Dependence of the strain normal to the plane of ZnCu2GeSe4 (I-42m) on biaxial strain in the (001) plane

The question is which biaxial strain in the (001) plane brings the strain normal to the plane of ZnCu2GeSe4 (I-42m) to -1.1 %, within 0.2 %. It is answered by r2SCAN calculations carried out with the unnamed plane-wave code. Runs are available at -2, -1, +1 and +2 % and at no intermediate or further settings.

At -2 %, the first calculation gives 2.4 %. The result so far is too high. Since a crystal that is stretched in a plane usually gets thinner across it, the next run used -1 %, which gave 1.2 %. A linear estimate based on the last two runs gives +0.9 %. This is rounded to the nearest available setting, +1 %, which gives -1.2 %. Since this is close enough to -1.1 %, the search is complete.